## Finding the biaxial strain in the (10-10) plane that gives AlGaSbAs (R3m) a prescribed strain normal to the plane

The strain normal to the plane of AlGaSbAs (R3m) is to be brought to -0.598 %, with a tolerance of 0.100 %, by varying the biaxial strain in the (10-10) plane. All values are obtained from PET-MAD-S 1.6 calculations in UPET. It is assumed that runs are possible at -2, -1, +1 and +2 % and at no other settings.

A first run is made at -1 %, and a value of 0.691 % is obtained. The next setting is fixed by the observation that a crystal that is stretched in a plane usually gets thinner across it. As the present value is too high, the run is made at +2 %. It gives -1.242 %. A straight line through the last two runs reaches the target at about +1.0 %. The nearest available setting is +1 %, which gives -0.629 %. The target of -0.598 % is thus met within the tolerance, and the search is complete after three runs.